At which pressure does the lattice parameter c of CdPbTeSe (R3m) come to 20.9354 Å, within a tolerance of 0.0400 Å? Calculations with r2SCAN, carried out in VASP, are used to answer this. Runs were possible at 0, 2, 4 and 8 GPa only, and the discussion below is confined to these settings.

A first run is made at 0 GPa, yielding 21.1925 Å.

At 2 GPa, the calculation gives 20.9425 Å. This setting was selected because the preceding value was too high and because pressure usually shortens the lattice parameters.

With this result, the target of 20.9354 Å is met within the tolerance, and the search concludes after two runs.